The task is to find, among 14 crystals of four elements, a crystal whose longitudinal speed of sound is 7.91 km/s within 0.20 km/s. The calculations use PET-MAD-S 1.6 in UPET 0.3.1. They are done one candidate at a time. The candidates and their known mean atomic mass:

<table>
<tr><th>candidate</th><th>structure</th><th>mean atomic mass (u)</th></tr>
<tr><td>Ta2Nb2PN3</td><td>C2</td><td>78</td></tr>
<tr><td>InCuSeS</td><td>Pm</td><td>72</td></tr>
<tr><td>TaSi3Ge2C2</td><td>P3m1</td><td>54</td></tr>
<tr><td>Ti2NbMoN4</td><td>P2/m</td><td>43</td></tr>
<tr><td>Ti6AlInC2</td><td>Fm-3m</td><td>45</td></tr>
<tr><td>Mg2GaAgS4</td><td>I-42m</td><td>44</td></tr>
<tr><td>Al4Ga4Sb7As</td><td>R3m</td><td>82</td></tr>
<tr><td>InTlAg2S4</td><td>I-4</td><td>83</td></tr>
<tr><td>Rb2K2Se3S3</td><td>Cm</td><td>58</td></tr>
<tr><td>AlCuSeS</td><td>R3m</td><td>50</td></tr>
<tr><td>B4SbAs2P</td><td>R3m</td><td>43</td></tr>
<tr><td>NaInICl</td><td>P4/mmm</td><td>75</td></tr>
<tr><td>ZrHfNbN3</td><td>P3m1</td><td>67</td></tr>
<tr><td>Cu2SiSeS2</td><td>Imm2</td><td>50</td></tr>
</table>

Earlier results for crystals of four elements show a trend. Those with a higher mean atomic mass mostly have a lower longitudinal speed of sound. We use this to guide the choice. We start with Cu2SiSeS2. The result is 5.17 km/s. Too low. The next choice is Ti2NbMoN4, whose mean atomic mass is lower, at 43 u. Its result is 8.03 km/s. This crystal is the one sought. The search took two runs.